We screened 9 crystals of space group Cm that contain phosphorus for a shear modulus of 18.82 GPa, within 0.60 GPa, by calculating one candidate at a time with GFN1-xTB in tblite 0.8.0.

Values of the mean nearest-neighbour distance from earlier calculations were available for all candidates and are given below.

```
candidate     mean nearest-neighbour distance (Å)
Al2Ga6As7P                                 2.4430
In6SbAs3P2                                 2.6133
AlGa3In2AsP5                               2.4290
Al4GaInP6                                  2.4077
In2AsP                                     2.5892
Al2InAsP2                                  2.4081
Ga3SbAs2P2                                 2.4639
Al5InP6                                    2.4115
AlGaInP3                                   2.4112
```

The selection relied on a trend observed earlier for crystals of space group Cm that contain phosphorus: where the mean nearest-neighbour distance was larger, the shear modulus was mostly lower.

The search started with Al2InAsP2 and obtained 27.81 GPa. This result was too high, so a crystal with a larger mean nearest-neighbour distance was taken next: Ga3SbAs2P2, with 2.4639 Å, gave 30.84 GPa. Contrary to the guiding tendency, the result for Ga3SbAs2P2 moved away from the target. Factors other than the mean nearest-neighbour distance evidently played a role, and the search continued. To lower the result, we selected In6SbAs3P2, whose mean nearest-neighbour distance of 2.6133 Å was larger, and obtained 15.77 GPa. A linear estimate based on the last two results gave a mean nearest-neighbour distance of about 2.5831 Å. The candidate In2AsP, with 2.5892 Å, was closest and resulted in 18.90 GPa. This crystal was accordingly the one sought, and no further candidates were examined after four runs.